# Which share of S replaced by Se gives the wanted formation energy for Nb3SnS8 (single layer)

To find the share of S replaced by Se that gives Nb3SnS8 (single layer) a formation energy of -0.681 eV/atom (within 0.006 eV/atom), I ran VASP with PBEsol at several settings. We can only run it at 0, 25, 62.5, 75 and 100 %.

I started at 75 %. That gave -0.663 eV/atom.

The value was too high. With one point I didn't know the direction, so I tried 100 %. That gave -0.621 eV/atom.

A straight line through the last two runs reaches the target at about 64 %. The nearest available setting is 62.5 %. It gave -0.691 eV/atom.

Neither 62.5 % nor 75 % is within the tolerance, though -0.681 eV/atom lies between their results. They are neighbours, so nothing is left to try. The nearer one is 62.5 %, at -0.691 eV/atom. A linear estimate gives about 67 %.